The question here is which strain along [1-100] under uniaxial stress gives ScSbTeSe2 (R3m) a band gap of 0.83 eV, within 0.01 eV. I calculated it with r2SCAN+rVV10 in VASP. The only settings available for runs are 0, +0.75, +1.5 and +2.25 %.

The first run, at 0 %, gives 0.89 eV.

The next run uses +1.5 % and gives 0.83 eV. I chose it because the first run, made at the extreme setting, gave a result that was too high, so only settings on one side were left. The target of 0.83 eV is met within the tolerance, and the search stops.